## The biaxial strain in the (0001) plane at which Zn2SeS (P3m1) reaches the density I was after

At which biaxial strain in the (0001) plane does the density of Zn2SeS (P3m1) come to 4.56 g/cm³, within 0.01 g/cm³? I tried to answer this with PBE calculations in the unnamed plane-wave code. The settings available to me were limited to -0.5, 0, +0.5 and +1 %.

At 0 %, the result is 4.60 g/cm³. So far the value was too high. It is well established that stretching a crystal usually lowers its density, so the next setting to try was +0.5 %, and it gave 4.56 g/cm³. Since this is within the tolerance, there was no need for another run.